# Screening films with (110) faces for a target ionisation energy

Target: an ionisation energy of 7.62 eV, within 0.10 eV, among 12 films with (110) faces. Each candidate is calculated separately with r2SCAN+rVV10 in VASP. Structures: relaxed earlier with PBEsol, then used as they were. We already have the band gap for all candidates from earlier calculations:

| candidate | crystal structure | film | band gap (eV) |
|---|---|---|---|
| Sn4PbSe5(110) | I4/mmm | 9.0 Å | 0.3 |
| Ga5Sb2As3(110) | – | 10 Å, Sb at the surface | 0.5 |
| InSb(110) | zinc blende | 9.2 Å | 1.0 |
| CsCl(110) | rock salt | 4.9 Å | 5.2 |
| GaBi(110) | zinc blende | 4.5 Å | 0.8 |
| SiO2(110) | C222_1 | 13.1 Å | 2.3 |
| SnPbTe2(110) | – | 10 Å, Sn at the surface | 0.3 |
| In5Sb2P3(110) | – | 10 Å, Sb at the surface | 0.5 |
| InP(110) | zinc blende | 16.6 Å | 1.4 |
| TiO2(110) | rutile | 13.0 Å | 2.5 |
| ScPO4(110) | I4_1/amd | 9.3 Å | 4.8 |
| ZnSnSb2(110) | I-42d | 8.9 Å | 0.2 |

Guide for the choice: in earlier results for films with (110) faces, those with a larger band gap mostly also have a higher ionisation energy.

Starting with In5Sb2P3(110), the calculated ionisation energy is 4.45 eV.

The result is below the target, so the next candidate should have a larger band gap. ScPO4(110) has 4.8 eV and comes out at 8.24 eV.

That's too high, so next is a crystal with a smaller band gap: TiO2(110), at 2.5 eV. It gives 7.80 eV.

The last two results, joined by a straight line, point to a band gap of about 1.6 eV. Among the candidates left, InP(110) is nearest, with 1.4 eV, and gives 5.43 eV.

A linear estimate from the two most recent results suggests a band gap of approximately 2.4 eV. The nearest remaining candidate is SiO2(110), with 2.3 eV, which yields 6.75 eV.

Nothing found after five runs. The goal was 7.62 eV, and the results point to a band gap somewhere between 2.3 eV and 2.5 eV. No candidate left to try sits in that range. The nearest value came from TiO2(110), with 7.80 eV.